Among 12 crystals that contain sulfur, the task is to find a crystal whose Young's modulus is 55.2 GPa to within 3.0 GPa. The Young's modulus is calculated with r2SCAN+D4, in VASP, candidate by candidate.

The mean nearest-neighbour distance of each candidate, from earlier calculations, is listed below.

| candidate | structure | mean nearest-neighbour distance (Å) |
|---|---|---|
| GaS | R-3m | 2.3301 |
| MgS | zinc blende | 2.4399 |
| MgCdHg2Te3S | Pm | 2.6616 |
| K4SeS | R-3m | 3.2214 |
| Mg3CdTe3S | Pmm2 | 2.6337 |
| BiSbTe2S | R3m | 2.9280 |
| Cd2SeS | P4/mmm | 2.7803 |
| CsKS | half-Heusler | 3.3884 |
| CdS | rock salt | 2.7186 |
| BeS | zinc blende | 2.1029 |
| CdHg3Te3S | Pmm2 | 2.7007 |
| Se3S | Im-3m | 2.7461 |

In crystals that contain sulfur, as earlier results show, a lower Young's modulus mostly accompanies a larger mean nearest-neighbour distance. The search uses this as a guide.

A first calculation, for Se3S, gives 32.7 GPa.

Below target. Next is Mg3CdTe3S, whose mean nearest-neighbour distance is smaller, at 2.6337 Å. It returns 41.1 GPa.

A straight line through the last two results puts the target at a mean nearest-neighbour distance of about 2.4450 Å. Of those left, MgS comes nearest (2.4399 Å) and gives 57.0 GPa.

The search ends with this crystal, which meets the target after three runs.